**CuO2 (Cmcm): finding the right pressure for a target mean nearest-neighbour distance**

What pressure puts the mean nearest-neighbour distance of CuO2 (Cmcm) at 1.9496 Å? Within 0.0030 Å is good enough. We try settings one by one with PBE+D3(BJ) in VASP 6.6.1. Runs are possible at 0, 5, 10 and 20 GPa. That's the full list.

At 0 GPa, the result is 1.9621 Å. That's our starting point. Our value is too high. Because pressure usually brings the atoms closer together, the next step is 5 GPa. It gives 1.9489 Å. That is within the tolerance. We stop here. If we interpolate between the runs, we'd hit exactly 1.9496 Å at about 4.73 GPa.